## Finding a crystal with a set maximum zone-centre phonon frequency without LO shift among crystals of space group Fm-3m

To find a maximum zone-centre phonon frequency without LO shift of 847.80 cm⁻¹, within 30.00 cm⁻¹, among 11 crystals of space group Fm-3m, we calculate the maximum zone-centre phonon frequency without LO shift of single candidates in turn, with r2SCAN in the unnamed plane-wave code.

Earlier calculations give the following values of volume per atom for the candidates.

```
candidate,volume per atom (Å³)
Ba2HfTiS6,23.6
WMo3,15.7
Sr2TaAlO6,11.8
Ba2HfTiO6,13.6
Au3Bi,20.6
In2SiF6,16.7
Ba2HfTiSe6,27.1
Cs2LiLaI6,45.9
Mg2TaAlO6,10.8
CaZrF6,19.4
Ca2ScRuO6,12.3
```

To choose the next candidate, we use a trend seen in earlier results for crystals of space group Fm-3m: where the volume per atom is larger, the maximum zone-centre phonon frequency without LO shift is mostly lower.

First we calculate Ba2HfTiSe6 and find 271.35 cm⁻¹. This is too low, so we turn to a crystal with a smaller volume per atom: Mg2TaAlO6, whose volume per atom is 10.8 Å³. It gives 978.85 cm⁻¹. A straight line through the last two results puts the target at a volume per atom of about 13.8 Å³. Among the crystals left, Ba2HfTiO6 comes nearest, with 13.6 Å³, and it gives 786.41 cm⁻¹. The last two results, joined by a straight line, reach the target at a volume per atom of roughly 12.7 Å³. Ca2ScRuO6, with 12.3 Å³, is the nearest candidate left, and its result is 877.49 cm⁻¹. This value is within the tolerance, so this crystal is the one we wanted.